Task: among 9 crystals that contain tellurium, find one with a maximum zone-centre phonon frequency without LO shift of 335.06 cm⁻¹, within 8.00 cm⁻¹. Method: PW91. Program: VASP. One candidate per run. The candidates and their mean nearest-neighbour distance, as known from earlier calculations, are as follows.

```
candidate	structure	mean nearest-neighbour distance (Å)
Na2Te	antifluorite	3.174
Li3GaPbTe4	P-43m	2.808
MgCdTeS	P3m1	2.576
HgCdTe2	P-4m2	2.871
ZnCdTe2	P-4m2	2.736
Pb3TeSe2	P-3m1	3.140
CdTe	zinc blende	2.867
SrLi3GaTe4	P-43m	2.801
LiInTe2	P3m1	2.758
```

Guide for the search: in earlier results for crystals that contain tellurium, the maximum zone-centre phonon frequency without LO shift is mostly lower where the mean nearest-neighbour distance is larger.

1. CdTe is calculated first. The maximum zone-centre phonon frequency without LO shift is 131.40 cm⁻¹.
2. This is too low. The next choice is MgCdTeS, whose mean nearest-neighbour distance is smaller, at 2.576 Å. It gives 333.28 cm⁻¹.

It meets the target of 335.06 cm⁻¹ within the tolerance. The search stops after two runs.